## Finding a crystal with a wanted effective hole mass among crystals that contain sodium

We want to find, among 10 crystals that contain sodium, one with an effective hole mass of 0.95 mₑ give or take 0.04 mₑ. Each candidate is calculated in turn using VASP 6.6.1 with mBJ. The structures used here were relaxed beforehand with r2SCAN. Each candidate's band gap is known from previous calculations and is listed below.

| candidate | structure | band gap (eV) |
|---|---|---|
| K2Na2H4Se3S | Cm | 4.55 |
| K2Na2H4SeS3 | Cm | 5.13 |
| NaAg7O4 | R-3m | 1.06 |
| NaCdAgSiS4 | I-4 | 2.83 |
| NaBiSO | I4_1md | 1.08 |
| KNaH2SeS | Pm | 4.65 |
| KNaH2S2 | Pm | 5.41 |
| NaLaPb2O6 | I-42m | 0.71 |
| NaPb2BiO6 | P4mm | 1.32 |
| Na4HgAs2 | R-3m | 1.67 |

The search draws on a trend seen in earlier results for crystals that contain sodium: a larger band gap mostly comes with a larger effective hole mass.

1. The first candidate is NaAg7O4, and its effective hole mass comes out at 0.82 mₑ.
2. Below target. Going to a larger band gap, we calculate Na4HgAs2 (1.67 eV) and get 0.96 mₑ.

Since the value is within the tolerance, this is the crystal the search was meant to find.